### Finding the pressure that gives AlGaIn2AsP3 (Pmm2) a target mean nearest-neighbour distance

For AlGaIn2AsP3 (Pmm2), the mean nearest-neighbour distance should come to 2.428 Å, within 0.002 Å. Calculations with r2SCAN in the unnamed code determine the pressure needed. Calculations are available only at the following settings: 0, 1, 2 and 3 GPa.

We start at 3 GPa and obtain 2.409 Å.

The value so far is too low. Since pressure usually brings the atoms closer together, the next run moves to 2 GPa, which gives 2.418 Å.

Drawing a straight line through the last two results puts the target near 0.9 GPa. At the nearest setting, 1 GPa, the result is 2.429 Å.

Here the result meets the tolerance, and the search ends.